The aim is to find, by calculation with r2SCAN+D3(BJ) in VASP, the pressure for which the density of Bi2S2O (P4/nmm) equals 7.84 g/cm³ within 0.04 g/cm³. Calculations are available at 0, 2, 4 and 8 GPa and at no other settings.

A first calculation is made at 0 GPa and returns 7.64 g/cm³. With the current result too low, the next step follows from the fact that pressure raises the density. That step is 4 GPa, and its value is 8.05 g/cm³. A straight line through the last two runs reaches the target at about 2.0 GPa. The nearest available setting is 2 GPa, which gives 7.85 g/cm³. The target of 7.84 g/cm³ is thereby met within the tolerance, after three runs in all.

All runs described above are collected in the following table, in the order in which they were carried out.

| pressure (GPa) | density (g/cm³) |
|---|---|
| 0 | 7.64 |
| 4 | 8.05 |
| 2 | 7.85 |